### A target lattice thermal conductivity at 300 K among crystals that contain zinc

The question here is which of 9 crystals that contain zinc has a lattice thermal conductivity at 300 K of 7.27 W/(m K), within 0.40 W/(m K). The lattice thermal conductivity at 300 K is calculated for one candidate at a time with PBEsol in the unnamed code. Each candidate's mean atomic mass is already known and serves as a guide. The values are listed below.

| candidate | mean atomic mass (u) |
|---|---|
| Zn3CdO4 (P-4m2) | 47 |
| Zn3CdTe4 (Pmm2) | 102 |
| Zn4S3O (P6_3mc) | 47 |
| Zn5Se4S (R3m) | 67 |
| ZnCd2Se3 (P3m1) | 88 |
| ZnCd2SeS2 (Imm2) | 72 |
| ZnCu2GeSe4 (I-4) | 73 |
| ZnCd3S4 (P3m1) | 66 |
| HgZnTe2 (P-4m2) | 130 |

Among crystals that contain zinc, earlier results show that those with a higher mean atomic mass mostly have a lower lattice thermal conductivity at 300 K. This guides the choice of the next candidate. The search starts with ZnCd2SeS2, and the calculation gives 9.70 W/(m K). Since the result lies above the target, a crystal with a higher mean atomic mass is taken next: ZnCd2Se3, at 88 u, which gives 5.02 W/(m K). From the last two points, a linear estimate suggests a mean atomic mass of roughly 80 u. The candidate nearest to this is ZnCu2GeSe4, with 73 u, and its result is 7.40 W/(m K). With this value the crystal meets the requirement, and no further candidates need to be calculated.